**Finding the share of O replaced by N at which YNbO4 (C2/c) reaches a target lattice parameter b**

The aim is the share of O replaced by N that brings the lattice parameter b of YNbO4 (C2/c) to 11.008 Å, within 0.002 Å. Calculations with r2SCAN in the unnamed code answer this. Calculations are available only at 0, 3.12, 6.25 and 12.5 %.

A first run at 6.25 % gives 11.028 Å. Too high, but with one run the direction is unknown. A second run at 3.12 % gives 11.008 Å. The result matches the target of 11.008 Å within tolerance, and no further runs are needed.